**Share of Te replaced by Se at which CdHgTeS (P3m1) attains the wanted mean nearest-neighbour distance**

For CdHgTeS (P3m1), the share of Te replaced by Se giving a mean nearest-neighbour distance of 2.5598 Å within 0.0020 Å is located with PET-OMAD-S calculations in UPET 0.3.1. Results can be obtained at 0, 33.3, 66.7 and 100 % and at no intermediate or additional settings.

Starting at 0 %, the result is 2.6023 Å. A result above the target was obtained at the very first setting, which lay at one end of the range. Only one direction was therefore left open, and 33.3 % was run next, giving 2.5882 Å.

Continuing in the same direction, a run at 66.7 % gives 2.5740 Å. Since the target has not yet been reached in this direction, 100 % is taken next, with the result 2.5586 Å. With this, 2.5598 Å is matched within the tolerance after four runs, and the search is closed.